We want the pressure at which the volume per atom of Cu3SeO2 (P-6m2) reaches 12.79 Å³, within 0.04 Å³, and we find it with PBEsol calculations in VASP. The runs are limited to 0, 2.5, 5 and 7.5 GPa, and nothing in between.

We begin with 7.5 GPa, which gives 12.57 Å³. Right now we are too low. Here the physics helps: pressure lowers the volume per atom. That points us to 5 GPa, which gives 12.80 Å³.

We are within the tolerance now, so we can stop. In total it takes two runs. Interpolating between our runs, exactly 12.79 Å³ lies at about 5.11 GPa.